In this part we want to find which of 12 crystals that contain palladium has a maximum zone-centre phonon frequency without LO shift of 414.45 cm⁻¹, within 6.00 cm⁻¹. The maximum zone-centre phonon frequency without LO shift is calculated for one candidate at a time with PET-OMat-S in UPET 0.3.1.

The table below lists the mean nearest-neighbour distance of each candidate, taken from earlier calculations.

```
candidate,mean nearest-neighbour distance (Å)
Co2PdPt3Si3 (Amm2),2.39
Mn2PdPt (Pmmm),2.71
Co3Pd (Pmmm),2.45
Fe5Co2PdPt2 (P4/mmm),2.57
InPd (WC type),2.80
LaPd2As2 (P4/mmm),2.73
Fe3CoPd2 (P3m1),2.55
ZrPdGe (half-Heusler),2.67
AgPdSn8 (C222),2.84
Li2Pd7Pt7 (Cm),2.75
Fe3CoAuPd (Amm2),2.56
Ni3Pd (I4/mmm),2.57
```

Previous results for crystals that contain palladium suggest that the mean nearest-neighbour distance and the maximum zone-centre phonon frequency without LO shift tend to move in opposite directions: a larger mean nearest-neighbour distance mostly means a lower maximum zone-centre phonon frequency without LO shift. We let this guide our choice. For Fe3CoPd2, our first candidate, we get a maximum zone-centre phonon frequency without LO shift of 250.04 cm⁻¹. This is too low, so next we tried a crystal with a smaller mean nearest-neighbour distance: Co2PdPt3Si3, whose mean nearest-neighbour distance is 2.39 Å. It gives 417.28 cm⁻¹. So this is the crystal we were looking for.